The task is to find, among 11 crystals that contain zinc, one whose volume per atom equals 19.6 Å³ within 0.4 Å³. Calculations with PBE in the unnamed plane-wave code are done one candidate at a time. The table gives the mean atomic mass of each candidate. These values are known in advance.

```
candidate         mean atomic mass (u)
Zn3SeS2 (P6_3mc)                    57
Mg2ZnO3 (Immm)                      27
ZnBrF (P4/nmm)                      55
Zn2SbO4 (P4/mmm)                    45
Zn2O (CdI2 type)                    49
ZnBe4Te (F-43m)                     38
ZnBe4Te (Cm)                        38
Zn2Si2N (P-6m2)                     40
Zn2Ga3Si3N8 (P1)                    34
ZnC2 (I4_1/amd)                     30
ZnH2 (Cmmm)                         22
```

Earlier results suggest a rule that holds for crystals that contain zinc. Where the mean atomic mass is higher, the volume per atom is mostly larger as well. We follow this rule in choosing candidates.

A first calculation, for ZnBe4Te (Cm), gives a volume per atom of 14.6 Å³.

The value is too low. A higher mean atomic mass is called for, so Zn3SeS2 comes next (57 u). The result is 21.3 Å³.

This is too high. The next candidate should have a lower mean atomic mass. We take ZnBrF, with a mean atomic mass of 55 u. It gives 18.4 Å³.

The search ends here without a match. The results so far, together with the rule that guided the search, place the wanted crystal at a mean atomic mass between 55 u and 57 u. None of the untried candidates lies in that range. The closest result was that of ZnBrF, at 18.4 Å³.